**Finding a crystal with a given surface energy among films that contain indium**

The task is to find, among 16 films that contain indium, one whose surface energy equals 1.562 J/m² within 0.050 J/m². Calculations with PBEsol in VASP are done one candidate at a time. We begin with known results. Earlier calculations provide the mean nearest-neighbour distance of each candidate, as listed below.

```
candidate,crystal structure,film,mean nearest-neighbour distance (Å)
Ga2InSb2P(010),Imm2,4.3 Å,2.52
Ga2InAs2P(11-20),P3m1,6.1 Å,2.43
In2SbAs(010),Cm,20.1 Å,2.68
AlGaInN3(11-20),P3m1,4.9 Å,1.89
In5As4P(100),I-4m2,4.3 Å,2.56
ScInN2(11-20),P3m1,5.3 Å,2.05
Al2GaIn2As5(11-20),R3m,8.3 Å,2.49
Al4InAs3P2(11-20),R3m,8.0 Å,2.41
LaInPd2(10-10),P6_3/mmc,12.0 Å,2.77
InNi2Sb(100),Pmn2_1,3.8 Å,2.49
InBSbP(11-20),P3m1,5.8 Å,2.14
AlInP2(11-20),P3m1,6.0 Å,2.39
InAlN2(100),Pna2_1,5.7 Å,1.87
GaIn2As3(100),Imm2,4.2 Å,2.47
InBAsP(100),Pmn2_1,5.5 Å,2.11
Al2GaInN4(11-20),P3m1,8.1 Å,1.89
```

Earlier results for films that contain indium show a pattern. Those with a larger mean nearest-neighbour distance mostly have a lower surface energy. This guides the choice of candidates. The starting candidate is InAlN2(100). The value obtained is 1.646 J/m². The result lies above the target. We therefore turn to a crystal with a larger mean nearest-neighbour distance: AlGaInN3(11-20), at 1.89 Å. Its value is 1.758 J/m². The rule of thumb fails for AlGaInN3(11-20). Its result lies further from the target. So the mean nearest-neighbour distance is only a partial guide, and the search continues. We need a lower value, so we move to a larger mean nearest-neighbour distance. ScInN2(11-20) has 2.05 Å and gives 1.590 J/m². With this result the target is met. The search ends here.